### Selecting from crystals that contain hafnium by band gap

Target: a band gap of 2.45 eV, within 0.20 eV, among 15 crystals that contain hafnium. Candidates are computed one by one using r2SCAN in VASP. All crystal structures had been relaxed with PBE before these calculations. The mean atomic mass is already known for all candidates:

| candidate | structure | mean atomic mass (u) |
|---|---|---|
| HfSi2SnO8 | C2 | 40.1 |
| Sc3Hf3FeTe2 | Amm2 | 109.0 |
| HfTiO4 | I4_1md | 48.4 |
| ZrHfTi2Pb4O12 | Imm2 | 69.3 |
| Hf4Al2CN | P-3m1 | 99.2 |
| KHf2AlO6 | Fm-3m | 51.9 |
| ZrHfS3O | Amm2 | 63.6 |
| ZrHfMo4 | F-43m | 108.9 |
| HfTiO4 | Pmn2_1 | 48.4 |
| HfSnO4 | R-3m | 60.2 |
| Cs2HfCl6 | Fm-3m | 73.0 |
| Hf2CN | P4/mmm | 95.7 |
| ZrHfGe2O8 | P2 | 45.2 |
| HfTi2O6 | C222 | 41.1 |
| HfSi2SnO8 | P3 | 40.1 |

Following earlier results for crystals that contain hafnium, in which a higher mean atomic mass mostly came with a smaller band gap, the choice is made accordingly.

We start with Hf2CN, which gives 0.00 eV. Too low. Next is HfSnO4, with the lower mean atomic mass of 60.2 u, giving 2.58 eV. The result is within tolerance, so this is the crystal sought, and the search ends after two runs.